Calculations with LDA in Quantum ESPRESSO 7.5 were used to find the strain along [100] under uniaxial stress giving B3AsP2 (I-4m2) a uniaxial stress of −2.93 GPa, within 0.40 GPa. No runs were possible between or beyond the listed settings, which were -1, -0.5, +0.5 and +1 %.

The first run, at +1 %, gave 3.57 GPa. The result up to this point was too high, and more stretching needs more tensile stress. The search therefore went on with +0.5 %, which gave 1.81 GPa. From the last two runs, a linear estimate pointed to about −0.85 %. At −1 %, the nearest setting available, the result was −3.78 GPa. With the target between the values at −1 % and +0.5 %, the next run was placed at −0.5 %. It gave −1.87 GPa. Between the neighbouring settings −1 % and −0.5 % the result passed through −2.93 GPa, but no available setting came within the tolerance. The closest result, −3.78 GPa, came from −1 %. A linear estimate put the crossing at about −0.78 %.